Choice of shear strain between [001] and [010] for a target band gap in B6AsP5 (Cm)

For B6AsP5 (Cm), the band gap is to be brought to 1.79 eV, within 0.01 eV, by choice of shear strain between [001] and [010]. Each run is a calculation with GFN1-xTB in tblite 0.8.0. The calculations are restricted to the settings 0, +1.12, +2.25 and +3.38 %.

First run: 0 %, result 1.94 eV. The first run, made at the end of the available range, gave too high a value. This leaves the settings on one side only. Of these, +2.25 % is next, and it yields 1.79 eV. The result lies within the tolerance, and the search stops here, after two runs.